This section searches 8 crystals of space group Cmmm that contain bromine for one whose formation energy is -0.54 eV/atom, within 0.04 eV/atom. Each candidate is calculated separately with PBEsol in Quantum ESPRESSO.

Known values of the mean atomic mass for all candidates are given in the table.

```
candidate	mean atomic mass (u)
LiAg2Br3	77.1
TlBiBr4	122.2
InTl2Br3	127.2
YTlBr4	102.2
Cs2Pb2BrCl5	93.7
CrCoBr4	71.8
K2PtI2Br2	98.1
FeCuBr4	73.2
```

Among crystals of space group Cmmm that contain bromine, earlier calculations indicate that those with a higher mean atomic mass generally have a lower formation energy, and the selection was made on this basis.

InTl2Br3 is calculated first and gives -0.83 eV/atom. To raise the result, a candidate with a lower mean atomic mass is selected: TlBiBr4 (122.2 u), giving -0.87 eV/atom. The calculation for TlBiBr4 moved the result away from the target, in contradiction to the rule of thumb. The mean atomic mass alone does not decide the outcome, and further candidates are calculated. Since the result is too low, YTlBr4 is chosen next for its lower mean atomic mass of 102.2 u. Its calculated value is -1.64 eV/atom. Contrary to the rule of thumb, YTlBr4 gives a value further from the target. The mean atomic mass is therefore not the sole factor, and the search goes on. Since the result is too low, CrCoBr4 is chosen next for its lower mean atomic mass of 71.8 u. Its calculated value is -0.56 eV/atom. The search concludes with CrCoBr4, whose value of -0.56 eV/atom meets the target after four runs.